One candidate at a time, PBE calculations in CP2K give the band gap of 11 crystals that contain magnesium until one reaches 2.562 eV, within 0.100 eV. The volume per atom of every candidate is known from earlier calculations and listed below.

```
candidate   structure  volume per atom (Å³)
Mg5ZnO6          Cmmm                   9.8
BaMgZrHfO6       Pmmm                  14.3
LiMg2P2        I4/mmm                  20.6
MgAl2S4        spinel                  19.3
MgSc2SnO6       P-6m2                  12.4
MgCdGe2O6          R3                  11.1
MgHf4Al6Au       C2/m                  17.8
MgGe2B2          Pnnm                  16.4
Mg2TiSnO6          R3                  11.3
MgBi2          P6/mmm                  31.1
Lu2Mg             R32                  27.5
```

Earlier results for crystals that contain magnesium show that a larger volume per atom mostly goes with a smaller band gap. This guides the choice.

Starting with BaMgZrHfO6 gives 1.902 eV. The last result is below the target, so the search moves to a smaller volume per atom. MgCdGe2O6, with 11.1 Å³, gives 2.031 eV. Too low. A crystal with a smaller volume per atom comes next: Mg5ZnO6, at 9.8 Å³. It gives 2.596 eV. Done in three runs: this crystal is the one that was looked for.